## Target mean nearest-neighbour distance among crystals that contain tantalum

The search covers 10 crystals that contain tantalum, with a target mean nearest-neighbour distance of 2.748 Å and a tolerance of 0.030 Å. The mean nearest-neighbour distance of one candidate at a time is calculated with PBEsol in GPAW 26.7.0.

For every candidate, the mean atomic mass is known in advance, as listed here.

```
candidate           mean atomic mass (u)
ZrTi2Ta2VC6 (P3m1)                    56
Ta3Si2Ge4 (C222)                      99
Ta2Co5Ir (Amm2)                      106
ScTaPd6 (P4/mmm)                     108
TaW2Si4Ge2 (Cm)                       90
TaNb3VN5 (Cm)                         58
TaW2 (P-3m1)                         183
Ta2CrN3 (P-6)                         76
TaGe2Pb2C (P3m1)                     125
TaNbO5 (Pm)                           51
```

Among crystals that contain tantalum, those with a higher mean atomic mass have mostly had a larger mean nearest-neighbour distance in earlier results, and the search uses this as a guide.

The calculation for TaW2Si4Ge2, chosen first, gives a mean nearest-neighbour distance of 2.642 Å. This is below the target, so the next candidate has a higher mean atomic mass: ScTaPd6, with a mean atomic mass of 108 u. It gives 2.747 Å. The result agrees with the target of 2.748 Å within the tolerance. The search ends with this crystal.